### Matching a wanted density of states near the Fermi level across films with (11-20) faces that contain germanium

Calculations with PBEsol in the unnamed plane-wave code, one candidate at a time, look for a density of states near the Fermi level of 0.341 states/eV per atom within 0.009 states/eV per atom among 11 films with (11-20) faces that contain germanium.

Earlier calculations give the mean nearest-neighbour distance of each candidate:

| candidate | crystal structure | film | mean nearest-neighbour distance (Å) |
|---|---|---|---|
| Si4GeC(11-20) | P3m1 | 7.2 Å | 2.11 |
| Sr5Al3Ga2Ge5(11-20) | – | 11 Å, Ga at the surface | 2.77 |
| Si3Ge3Sn2C2(11-20) | R3m | 5.6 Å | 2.14 |
| Li4MgHg2Ge(11-20) | R3m | 9.1 Å | 2.70 |
| Si2GeC(11-20) | R3m | 8.5 Å | 2.07 |
| Ge3Pb(11-20) | P3m1 | 6.3 Å | 2.59 |
| Sr5Zn2Al3Ge5(11-20) | – | 11 Å, Zn at the surface | 2.70 |
| Fe3Ge2(11-20) | P-6m2 | 3.9 Å | 2.38 |
| SiGe6C(11-20) | P3m1 | 5.7 Å | 2.23 |
| Si13Ge2C5(11-20) | – | 8 Å, Ge at the surface | 2.00 |
| Si6GeC(11-20) | R3m | 7.4 Å | 2.17 |

Earlier results for films with (11-20) faces that contain germanium show that a larger mean nearest-neighbour distance mostly goes with a higher density of states near the Fermi level. This guides the choice of candidates.

1. The first candidate, Si2GeC(11-20), gives 0.196 states/eV per atom.
2. Since the target is undershot, the next candidate is Si6GeC(11-20), whose mean nearest-neighbour distance is larger at 2.17 Å, and it returns 0.252 states/eV per atom.
3. The last two results, joined linearly, point to a mean nearest-neighbour distance of about 2.33 Å. Of those left, Fe3Ge2(11-20) is closest (2.38 Å). Result 1.174 states/eV per atom.
4. A straight line through the last two results gives a mean nearest-neighbour distance of about 2.19 Å. The nearest candidate left, SiGe6C(11-20) with 2.23 Å, gives 0.381 states/eV per atom.

After four runs, the search stops without a result. Its rule and the values found so far call for a mean nearest-neighbour distance between 2.17 Å and 2.23 Å, and no candidate left to try lies in that range. The closest value, 0.381 states/eV per atom, belongs to SiGe6C(11-20).